# Setting biaxial strain in the (001) plane so that SiGe2Sn3 (Imm2) has the wanted density

LDA calculations in CP2K 2026.2 are used to find the biaxial strain in the (001) plane at which SiGe2Sn3 (Imm2) has a density of 5.494 g/cm³, to within 0.010 g/cm³. The available settings are -2, -1, 0, +1 and +2 %, and no runs can be made at other values.

At -1 % the calculation gives 5.555 g/cm³. The last result is too high, and stretching a crystal usually lowers its density. The next run therefore uses +1 % and gives 5.428 g/cm³. A straight line through the last two runs reaches the target at about 0.0 %. Nearest available setting: 0 %, giving 5.490 g/cm³. That lies close enough to the target of 5.494 g/cm³, and the search stops here after three runs.

Runs, in the order made:

| strain (%) | density (g/cm³) |
|---|---|
| -1 | 5.555 |
| 1 | 5.428 |
| 0 | 5.490 |